## Finding the volume per atom that gives PbS (CsCl type) a chosen pressure

Using r2SCAN in the unnamed plane-wave code, I searched for the volume per atom at which PbS (CsCl type) has a pressure of 5.3 GPa, with a tolerance of 0.4 GPa. In practice, runs were possible at the following settings and no others: 22.01, 22.577, 23.297, 24.388, 24.738 and 25.459 Å³.

Starting at 22.577 Å³ gives a value of 4.5 GPa.

It is known that a smaller volume means a higher pressure. As the result up to this point was too low, this pointed towards 22.01 Å³, which gave 6.5 GPa. Although 5.3 GPa falls between the results for the adjacent settings 22.01 Å³ and 22.577 Å³, neither result is within the tolerance, so no suitable setting was found. The best available is 22.577 Å³, which gives 4.5 GPa. A linear estimate between the two places the target at about 22.35 Å³.